Here we search for the strain along [1-100] under uniaxial stress at which the phonon-limited electron mobility at 300 K along the stress of AlBPN (P3m1) equals 295.6 cm²/(V s) to within 0.5 cm²/(V s), using PBEsol in Quantum ESPRESSO. For the mobility, the bands were fitted to HSE06 in VASP, and the electron–phonon couplings come from a GGA in Quantum ESPRESSO. Calculations are only available at the following settings: -1.5, -1, -0.5 and 0 %.

We start at 0 %, which gives 285.6 cm²/(V s). A first run at the outermost setting gave a value that was too low. The only way to go from there is toward the other end, so we tried −1 % next and got 292.6 cm²/(V s). The linear estimate from the last two runs is about −1.43 %. The nearest setting we can use is −1.5 %, and it gives 295.8 cm²/(V s). That is inside the tolerance for a target of 295.6 cm²/(V s), so we stop after three runs.